**Tuning the lattice parameter a of SiO2 (Fd-3m) by share of Si replaced by Sn**

The aim is to find the share of Si replaced by Sn at which SiO2 (Fd-3m) has a lattice parameter a of 8.11 Å, within 0.07 Å. Method: rigid-ion Morse in LAMMPS. The search is limited to 0, 50, 75 and 100 %, as runs at other settings are not possible.

The search starts at 100 %, with a result of 8.86 Å. Starting at the extreme setting left a value that is too high. Every remaining setting lies on one side. The next run uses 50 % and gives 8.15 Å. Close enough to the target. Search finished after two runs.